This section looks for the biaxial strain in the (0001) plane that brings the c-axis phonon-limited resistivity at 300 K of PdTe2 (CdI2 type) to 20.54 μΩ cm within 0.10 μΩ cm. Each run is a PBEsol calculation in the unnamed plane-wave code. The settings we are able to run are -1, 0, +1 and +2 %, and no others.

We start at +1 % and get 21.45 μΩ cm. Too high so far. To see which way the value moves, we try +2 % and get 22.76 μΩ cm. Drawing a straight line through the last two results, the target lies near +0.3 %. The nearest available setting, 0 %, gives 20.56 μΩ cm. This is within the tolerance of the target, so the search stops here.